### Selecting from crystals that contain chlorine a crystal of given density

Which of 13 crystals that contain chlorine has a density of 8.545 g/cm³, within 0.100 g/cm³? Calculations with PBE+D3(BJ) in GPAW answer this, one candidate at a time. The candidates are listed below together with their mean atomic mass, which is known already.

| candidate | structure | mean atomic mass (u) |
|---|---|---|
| GaAuCl4 | Cmmm | 68.1 |
| CuCl | P4/nmm | 49.5 |
| ZrMoPCl | Pmm2 | 63.4 |
| CdHgCl4 | C2/m | 75.8 |
| HfVCl8 | P2 | 51.3 |
| ScVAs2Cl2 | Pm | 52.8 |
| MgZnCl4 | P2/m | 38.6 |
| HgSCl | P2_1/m | 89.4 |
| CuHClF | R3m | 29.8 |
| BaCl2 | P-62m | 69.4 |
| AlCuCl2F2 | P4mm | 33.2 |
| TaAsCl | P-3m1 | 97.1 |
| AlAuNCl | R3m | 68.4 |

In earlier results for crystals that contain chlorine, the mean atomic mass and the density have mostly risen together, so that a higher mean atomic mass points to a higher density. This serves as a guide for the search. For the first candidate, BaCl2, the density is found to be 3.980 g/cm³. As the last result is too low, we move to TaAsCl, whose mean atomic mass is higher at 97.1 u, and obtain 8.611 g/cm³. This meets the target 8.545 g/cm³ within the tolerance, and the search among the crystals concludes after two runs.